## Looking through crystals of space group I4/mmm for the right longitudinal speed of sound

This search goes through 11 crystals of space group I4/mmm looking for a longitudinal speed of sound of 6.76 km/s, within 0.08 km/s. We run MACE-MPA-0 in MACE on one candidate at a time. For guidance we have the mean atomic mass of all candidates, as follows:

```
candidate,mean atomic mass (u)
Sc2Zn4FeGe2,61.4
Ba2Hf2S5O,80.8
Hf4TaC5,95.5
CuPt8,180.5
Ni3Cu4,61.5
Cr4Fe3RuN2,50.5
Ni2PdSi6,43.6
Zr3Hf2N5,70.1
Ti4NbN5,35.4
Mn2FeCo2,56.7
La2CoO4,57.2
```

In earlier results for crystals of space group I4/mmm, those with a higher mean atomic mass have tended to show a lower longitudinal speed of sound, and we use that to choose the next candidate.

Starting with Ba2Hf2S5O, we get a longitudinal speed of sound of 4.74 km/s.

The result is below the target, so the next pick has a lower mean atomic mass. That is Ti4NbN5, with 35.4 u, and it gives 8.69 km/s.

From the last two points, a straight line suggests a mean atomic mass of about 57.6 u. We picked La2CoO4, the closest remaining candidate at 57.2 u, and got 5.47 km/s.

Drawing a straight line through the two latest results, the target should sit at a mean atomic mass of roughly 48.5 u. Among those left, Cr4Fe3RuN2 is nearest at 50.5 u. Its result is 6.78 km/s.

So this is the crystal we were looking for, and the search ends after four runs.